Tuning the density of V3In3N8 (P-6) through the biaxial strain in the (0001) plane

At which biaxial strain in the (0001) plane does the density of V3In3N8 (P-6) reach 4.900 g/cm³, to within 0.008 g/cm³? Calculations with PBE in VASP 6.6.1 answer the question. The available runs cover -2.4, -1.6, -0.8 and 0 % and nothing in between.

At -0.8 %, the first calculation yields 4.785 g/cm³. So far the result is too low, and stretching a crystal usually lowers its density. That points the search toward -2.4 %, where the value becomes 4.895 g/cm³. This lies close enough to the target to end the search.